# Finding the pressure that gives GeN2 (Pa-3) a chosen minimum direct gap

The pressure is varied until the minimum direct gap of GeN2 (Pa-3), calculated with PBEsol in VASP 6.6.1, lies within 0.1 eV of 2.9 eV. Calculations are available only at 0, 5, 10, 15 and 20 GPa.

A first run at 20 GPa yields 3.7 eV. At the first setting, which lies at one end of those available, the value is too high. It follows that the next candidate is 15 GPa. This run gives 3.5 eV.

A straight line through the last two runs reaches the target at about 0.0 GPa. The nearest available setting, 0 GPa, gives 2.9 eV. That is close enough to 2.9 eV. The search needed three runs in all.

The following table gives every run in the sequence in which it was carried out.

```
pressure (GPa)  minimum direct gap (eV)
20                                  3.7
15                                  3.5
0                                   2.9
```